Picking a crystal by its band gap among crystals of three elements

We search 9 crystals of three elements for a band gap of 2.271 eV, within 0.100 eV, calculating one candidate after another with HSE06 in VASP. The atoms sit where a prior r2SCAN relaxation put them. This table gives the known mean atomic mass for every candidate.

\begin{tabular}{lrr}
\hline
candidate & structure & mean atomic mass (u) \\
\hline
Mg5CdTe6 & P31m & 83.29 \\
Al2Ga3As5 & Imm2 & 63.77 \\
Ta3MoC4 & Pm-3m & 85.86 \\
Si3Ge3N8 & P-6 & 29.59 \\
Al4GaP5 & I-4 & 33.25 \\
Ca3SiS & P3m1 & 36.08 \\
HfTiSe4 & P2\_1 & 90.37 \\
Sr2In2O5 & Ima2 & 53.88 \\
ZrHf2N2 & R3m & 95.24 \\
\hline
\end{tabular}

Earlier results for crystals of three elements show that those with a higher mean atomic mass mostly have a smaller band gap. We use this to choose the next candidate. Starting with ZrHf2N2, we get 0.000 eV. Since that is too low, we choose Sr2In2O5, with a lower mean atomic mass of 53.88 u, and obtain 2.299 eV. That is close enough to 2.271 eV. This crystal is the answer, and the search took two runs.